Target volume per atom: a search through crystals of space group Amm2 that contain antimony

The question was which of 13 crystals of space group Amm2 that contain antimony came to a volume per atom of 34.718 Å³, within 0.700 Å³. Candidates were calculated one after the other with PBEsol in VASP 6.6.1.

The table gives the known mean atomic mass of every candidate.

\begin{tabular}{lr}
\hline
candidate & mean atomic mass (u) \\
\hline
B4SbP3 & 32.24 \\
Al4SbP3 & 40.33 \\
Ga4SbP3 & 61.70 \\
CdSnSb2 & 118.66 \\
Al2InBSb3P & 71.98 \\
AlGa2InSb4 & 96.04 \\
Y4Mg2Ge3Sb & 74.39 \\
Al2In2SbAs3 & 78.77 \\
Ga2In2Sb3As & 101.16 \\
Ti2TlSbO6 & 51.79 \\
MgSb2 & 89.27 \\
Ca4SbPO & 47.01 \\
Au4SiGeSb4 & 137.56 \\
\hline
\end{tabular}

The next candidate was chosen using earlier results for crystals of space group Amm2 that contain antimony, in which a higher mean atomic mass mostly came with a larger volume per atom.

A first calculation on Ga2In2Sb3As gave a volume per atom of 29.968 Å³. Result too low. Moved to a higher mean atomic mass with CdSnSb2 (118.66 u): 34.448 Å³. That matched the target of 34.718 Å³ within the tolerance, and the search among crystals stopped here.